Goal: find which of 12 crystals that contain zirconium has a minimum direct gap of 0.48 eV, within 0.10 eV. We calculate the minimum direct gap one candidate at a time with PBEsol in FLEUR. Structures come from an earlier relaxation with HSE06.

Here is the mean atomic mass for every candidate, known before the search:

| candidate | structure | mean atomic mass (u) |
|---|---|---|
| SrZrO3 | I4/mcm | 45.4 |
| Ca2ZrO4 | I4/mmm | 33.6 |
| ZrS2 | Fd-3m | 51.8 |
| SrZrN2 | R-3m | 51.7 |
| ZrZnO3 | I4/mcm | 40.9 |
| Zr2HfSiC4 | P3m1 | 54.6 |
| ZrCdO3 | R-3 | 50.3 |
| ZrO2 | P4_2/nmc | 41.1 |
| ZrSiO4 | I4_1/amd | 30.6 |
| Ba2ZrO4 | I4/mmm | 61.4 |
| SrZrO3 | R-3c | 45.4 |
| ZrO2 | P2_1/c | 41.1 |

Among crystals that contain zirconium, a higher mean atomic mass mostly goes with a smaller minimum direct gap in earlier results. We use that to guide the choice.

First candidate: SrZrN2, with a minimum direct gap of 0.69 eV. Too high, so we chose ZrS2, with a higher mean atomic mass of 51.8 u. It gives 0.41 eV. So this crystal is the one the search was after. Done after two runs.